### Matching a wanted minimum direct gap within crystals that contain potassium

We want a crystal with a minimum direct gap of 1.51 eV, give or take 0.10 eV, from a set of 11 crystals that contain potassium. Each candidate gets its own r2SCAN calculation in VASP. For reference, the table below gives the formation energy of the candidates, taken from earlier calculations.

\begin{tabular}{lrr}
\hline
candidate & structure & formation energy (eV/atom) \\
\hline
KAlSiO4 & P31c & -3.068 \\
KScPBr & R3m & -1.514 \\
KLiZnTe2 & I-4m2 & -1.014 \\
KNaSe & half-Heusler & -1.225 \\
K2GeSnBr6 & Pm & -1.346 \\
K2TeI6 & Fm-3m & -0.989 \\
KBaI3 & P4/mbm & -1.971 \\
KScPb2S6 & Amm2 & -0.812 \\
K2Zn6O7 & P4\_2/mnm & -1.625 \\
K2ScAuCl6 & Fm-3m & -1.841 \\
KTlCl2 & P-3m1 & -1.668 \\
\hline
\end{tabular}

Among crystals that contain potassium, a higher formation energy has mostly gone with a smaller minimum direct gap in earlier results. That guides the choice here. The search opens with KScPb2S6, whose minimum direct gap is 0.89 eV. The value falls short, so we pick KLiZnTe2, with a lower formation energy of -1.014 eV/atom. Its result is 2.11 eV. The linear estimate is a formation energy of about -0.915 eV/atom. K2TeI6, whose formation energy is -0.989 eV/atom, comes nearest and gives 1.83 eV. The search stops here without a match. Going by the results so far and the rule behind the search, the crystal we want should have a formation energy between -0.989 eV/atom and -0.812 eV/atom, but none of the untried candidates falls in that range. The closest result was for K2TeI6, at 1.83 eV.